The question here is at which pressure the lattice parameter c of Si5SnC6 (P3m1) comes to 15.5376 Å, to within 0.0200 Å. Calculations with PBEsol in VASP are used to find it. The settings open to us are limited to 0, 5, 10 and 15 GPa, so only these can be considered.

We begin at 0 GPa, which gives 15.5844 Å. We know that pressure usually shortens the lattice parameters. With the current value too high, this points to 10 GPa as the next setting, and the run there gives 15.3591 Å.

The results at 0 GPa and 10 GPa bracket the target. A run at 5 GPa, in between, gives 15.4664 Å. The search ends without a matching setting. The settings 0 GPa and 5 GPa are neighbours, and the target of 15.5376 Å lies between their results, but neither result falls within the tolerance. The closer of the two is 0 GPa, with 15.5844 Å. A straight line between the two results would reach the target at about 2.0 GPa.

The table below lists all the runs described above, in the order in which they were carried out.

| pressure (GPa) | c (Å) |
|---|---|
| 0 | 15.5844 |
| 10 | 15.3591 |
| 5 | 15.4664 |